Candidates among crystals of space group R3m with a prescribed minimum direct gap

Among 9 crystals of space group R3m, a crystal with a minimum direct gap of 0.394 eV, within 0.070 eV, is sought. Calculations with LDA in GPAW are carried out for one candidate after another. The following table lists the candidates together with their formation energy, taken from earlier calculations.

| candidate | formation energy (eV/atom) |
|---|---|
| WSeS | −0.8227 |
| ScNbCo2Bi2 | −0.4224 |
| HfPbO3 | −2.8337 |
| MoSe2 | −0.7350 |
| AlCuSeS | −0.7087 |
| GaInSe2 | −0.4983 |
| MgZnSe2 | −0.9335 |
| SiGe9 | 0.0074 |
| AlCdPS | −0.6719 |

A trend known from earlier results for crystals of space group R3m was used: a higher formation energy mostly goes with a smaller minimum direct gap.

First, HfPbO3 is calculated, giving a minimum direct gap of 2.974 eV. The last value lies above the target. Moving to a higher formation energy, AlCuSeS (−0.7087 eV/atom) is calculated, and 0.236 eV is obtained. A straight line through the last two results puts the target at a formation energy of about −0.8313 eV/atom. Of the remaining candidates, WSeS comes closest with −0.8227 eV/atom, and it gives 1.863 eV. With the result too high, MoSe2 is taken next, as its formation energy of −0.7350 eV/atom is higher. It gives 1.590 eV. Outcome of the search: no match found. The interval from −0.7350 eV/atom to −0.7087 eV/atom in formation energy was pointed to by the data and by the selection rule, and no untried candidate is located there. The closest value, 0.236 eV, belongs to AlCuSeS.